**ZrHf3N2 (Amm2): change in volume per atom as controlled by pressure**

Target: a change in volume per atom of −2.27 % ± 0.30 % for ZrHf3N2 (Amm2). The setting varied is pressure, and each run is an AM05 calculation in SIESTA. The available settings are limited to 5, 10, 15 and 20 GPa.

A first calculation at 15 GPa returns −6.31 %.

This is too low, and a single run does not show which direction to take, so a second run is made at 5 GPa. It gives −2.32 %.

That lies close enough to −2.27 %, and the search stops after two runs.